Using GFN1-xTB in tblite, we searched among 14 point defects in crystals that contain arsenic for one whose change in volume per atom is 0.594 %, allowing a deviation of 0.100 %, and calculated the candidates one by one.

The distance to the site's neighbours of each candidate is known from earlier calculations and is listed in the table below.

```
candidate    crystal structure                      defect  mean distance to neighbours (Å)
Al5Ga2As7                   C2  Zn-doped, cell of 28 atoms                             2.55
Al2GaAs3                  Immm                      10% Si                             2.54
Al2GaInAsP3                 Cm  Zn-doped, cell of 48 atoms                             2.51
In2AsP                     R3m  Se-doped, cell of 28 atoms                             2.68
GaAlAs2                   P3m1  Be-doped, cell of 36 atoms                             2.34
GaAs               zinc blende  Zn-doped, cell of 32 atoms                             2.56
Ga2InAsP2                 P3m1  Se-doped, cell of 24 atoms                             2.61
Al3BAs4                    R3m  Ga-doped, cell of 32 atoms                             2.43
BAs                   P6_3/mmc  Si-doped, cell of 48 atoms                             1.93
Al2Ga4As5N                  Pm  Hg-doped, cell of 24 atoms                             2.61
B3AsN2                    P3m1   S-doped, cell of 24 atoms                             1.97
Ga3AsP2                     Cm                    16.7% Hg                             2.66
Al5GaAsP5                   Cm                       10% S                             2.43
Al5Ga3As8                 P3m1  Zn-doped, cell of 48 atoms                             2.54
```

Earlier results for point defects in crystals that contain arsenic show that those with a larger distance to the site's neighbours mostly also have a larger change in volume per atom, and this was used to guide the choice of candidates. A first calculation, for Hg-doped Al2Ga4As5N, yielded a change in volume per atom of 1.372 %. This is too high, so we turned next to a crystal with a smaller distance to the site's neighbours, namely Zn-doped Al2GaInAsP3, whose distance to the site's neighbours is 2.51 Å. It gave 0.594 %. That matches the target of 0.594 %, and the search was complete.